Searching crystals that contain zinc for a target formation energy

Which of 16 crystals that contain zinc has a formation energy of -1.7388 eV/atom, within 0.0600 eV/atom? We calculate the formation energy for one candidate at a time with PBEsol in VASP 6.6.1.

The following table gives the volume per atom of the candidates, taken from earlier calculations.

| candidate | volume per atom (Å³) |
|---|---|
| ZnIn2GeO6 (P4/mmm) | 10.909 |
| ZnAu2SnSe4 (I-42m) | 25.562 |
| Zn4SiS6 (Cc) | 19.191 |
| Mg3ZnC4N8 (C2) | 13.639 |
| ZnBe3Se2S2 (P3m1) | 16.816 |
| ZnCd3Se4 (P2_1) | 26.639 |
| MgZn2Cd2O5 (Cm) | 13.407 |
| ZnCdW2O8 (P2) | 11.786 |
| MgZnSnO3 (P3m1) | 14.154 |
| Zn2Hg2Te3S (Pm) | 28.831 |
| Zn3Hg3TeSe5 (P31m) | 26.468 |
| RbZnBi (P4/nmm) | 32.164 |
| MgZn3O4 (Pm-3m) | 9.666 |
| ZnCrTe2 (Pmmm) | 22.242 |
| ZnCu2SiO4 (P-3m1) | 10.652 |
| MgZnCd2TeSe3 (P1) | 27.569 |

Within crystals that contain zinc, earlier results show that the formation energy is mostly higher when the volume per atom is larger. Candidates are chosen with this in mind.

1. For ZnCrTe2, the first candidate, the calculation gives 0.0218 eV/atom.
2. The value is too high. ZnCu2SiO4, with a smaller volume per atom of 10.652 Å³, comes next and gives -1.0742 eV/atom.
3. The result exceeds the target. We pick a crystal with a smaller volume per atom, MgZn3O4 at 9.666 Å³, and obtain -1.7466 eV/atom.

MgZn3O4 reaches -1.7466 eV/atom, close enough to -1.7388 eV/atom, after three runs.